Goal: find the biaxial strain in the (001) plane that gives Ti3Pt3SiGe2 (I-4m2) a density of 9.283 g/cm³, to within 0.020 g/cm³. Each run is a PBE calculation in CP2K 2026.2. Calculations exist for 0, +1.5, +3 and +4.5 % and for no other settings.

The first run, at 0 %, gives 9.412 g/cm³. The current value is too high, and stretching a crystal usually lowers its density. We therefore try +3 % and get 9.177 g/cm³. A straight line through the last two runs reaches the target near +1.6 %. The closest available setting is +1.5 %, which gives 9.296 g/cm³. This is within the tolerance, so the search ends.